Debye temperature as a criterion for choosing among crystals of two elements

For 9 crystals of two elements, the Debye temperature is not yet known. The crystal that reaches 411.4 K, within 9.0 K, is located by calculating the candidates successively with MACE-MPA-0 in MACE 0.3.16.

Listed below is the mean nearest-neighbour distance of each candidate, as found in earlier calculations.

| candidate | structure | mean nearest-neighbour distance (Å) |
|---|---|---|
| LaAs | rock salt | 3.10 |
| Nb2Mo3 | C2/m | 2.76 |
| V7Fe | I4/mmm | 2.55 |
| AgMo3 | Cu3Au type | 2.82 |
| Ni7Au | Fm-3m | 2.56 |
| VPt3 | Cu3Au type | 2.77 |
| Ga3Ag2 | P-3m1 | 2.69 |
| Co7Rh | Amm2 | 2.46 |
| LuMg | CsCl type | 3.23 |

Earlier results for crystals of two elements show that those with a larger mean nearest-neighbour distance mostly have a lower Debye temperature. This guides the choice of candidates.

The search begins with LaAs. Its Debye temperature is calculated to be 284.8 K. A smaller mean nearest-neighbour distance is called for, as the last value was too low. For AgMo3, with a mean nearest-neighbour distance of 2.82 Å, the calculation gives 296.7 K. This is too low, so a crystal with a smaller mean nearest-neighbour distance is taken next: V7Fe, whose mean nearest-neighbour distance is 2.55 Å. It gives 449.1 K. Drawing a straight line through the last two points, one expects the target at a mean nearest-neighbour distance of roughly 2.62 Å. Ni7Au, with 2.56 Å, lies nearest to this and yields 410.9 K. This crystal therefore meets the requirement, and the search ends.